Setting the strain normal to the plane of SiGe2Sn (C2/m) by variation of biaxial strain in the (001) plane

For SiGe2Sn (C2/m), the biaxial strain in the (001) plane is varied until the strain normal to the plane comes to 2.073 % within 0.200 %. Method: GFN1-xTB, program: tblite. The available settings are limited to -2, -1, +1 and +2 %.

Run 1, at +2 %: -1.875 %. Because a crystal that is stretched in a plane usually gets thinner across it, and the value obtained so far is too low, the search was moved to +1 %. This run gave -1.004 %.

A straight line through the last two runs reaches the target at about -2.5 %. The nearest available setting, -2 %, gives 2.076 %. The value is within the tolerance, and the search was stopped here, after three runs.